At which pressure does the density of CoP4 (Immm) come to 4.817 g/cm³, within 0.030 g/cm³? This is determined with PBEsol in VASP 6.6.1. Computations were restricted to 0, 3, 6 and 12 GPa.

At 0 GPa, the first run yields 4.189 g/cm³. As pressure raises the density and the result so far is too low, the search moves to 6 GPa, giving 4.604 g/cm³. Continuing in the same direction to 12 GPa gives 4.830 g/cm³, as the last step was not large enough. The result matches the target of 4.817 g/cm³ within tolerance, and no further runs are needed.